### Searching crystals that contain phosphorus for a target density

Calculations with Quantum ESPRESSO at the PBEsol level are applied to 12 crystals that contain phosphorus, one at a time, to find a crystal whose density is 3.01 g/cm³ within 0.20 g/cm³. The table below gives the mean atomic mass of each candidate, which is known beforehand.

| candidate | mean atomic mass (u) |
|---|---|
| Ga2In5As6P (R3m) | 85 |
| AlBPN (Cm) | 21 |
| In3As2P (I-4m2) | 88 |
| AlGaIn2P4 (P3m1) | 56 |
| Mo3P2C (R32) | 60 |
| Mn3Ni3AsP2 (P-6) | 53 |
| Li3P (Fm-3m) | 13 |
| AlB2P3 (P3m1) | 24 |
| Ga5As3P2 (Imm2) | 64 |
| Zn3TlAs2P (P-6m2) | 83 |
| AlAs2P2N (P3m1) | 42 |
| In2SbP (P3m1) | 96 |

Earlier results for crystals that contain phosphorus point to a common trend: where the mean atomic mass is higher, the density is mostly higher as well. This relation guided the choice of candidates. The first calculation, for In3As2P, returns 5.34 g/cm³. As the result exceeds the target, the search turns to a crystal with a lower mean atomic mass, namely Mn3Ni3AsP2 (53 u), and obtains 7.72 g/cm³. With Mn3Ni3AsP2 the search moves away from the target, which indicates that the mean atomic mass alone does not decide the outcome. Because the last value is too high, Li3P is chosen next for its lower mean atomic mass of 13 u, yielding 1.68 g/cm³. Joining the last two results by a straight line suggests a mean atomic mass near 22 u. The nearest remaining candidate is AlBPN, with 21 u, for which the result is 2.90 g/cm³. This value matches the target of 3.01 g/cm³ within the tolerance, so this crystal is the one sought.